## Searching crystals of space group P3m1 that contain arsenic for a chosen shear modulus

Using PET-OMAD-S in UPET 0.3.1, we search 10 crystals of space group P3m1 that contain arsenic for one with a shear modulus of 27.89 GPa, allowing a deviation of 0.90 GPa. Candidates are calculated one at a time.

For each candidate we already have the volume per atom from previous calculations:

```json
[
  {"candidate": "Al3Ga5As5P3", "volume per atom (Å³)": 21.8},
  {"candidate": "Al4AsP3", "volume per atom (Å³)": 21.1},
  {"candidate": "Al2InSb2As", "volume per atom (Å³)": 28.7},
  {"candidate": "Ga6AsPN4", "volume per atom (Å³)": 14.2},
  {"candidate": "AlIn2As3", "volume per atom (Å³)": 26.4},
  {"candidate": "In6AsPN4", "volume per atom (Å³)": 18.8},
  {"candidate": "Al6AsPN4", "volume per atom (Å³)": 13.4},
  {"candidate": "MgSiAs2", "volume per atom (Å³)": 23.9},
  {"candidate": "Al2InAsP2", "volume per atom (Å³)": 22.8},
  {"candidate": "CaZn2BiAs", "volume per atom (Å³)": 23.4}
]
```

We can narrow the search with a trend seen in earlier results for crystals of space group P3m1 that contain arsenic: those with a larger volume per atom mostly have a lower shear modulus.

1. A first calculation for Al2InSb2As gives 25.13 GPa.
2. The value falls short of the target, so we go to a smaller volume per atom. For AlIn2As3 (volume per atom 26.4 Å³), the result is 27.28 GPa.

This result meets the tolerance, so this crystal is the one we wanted.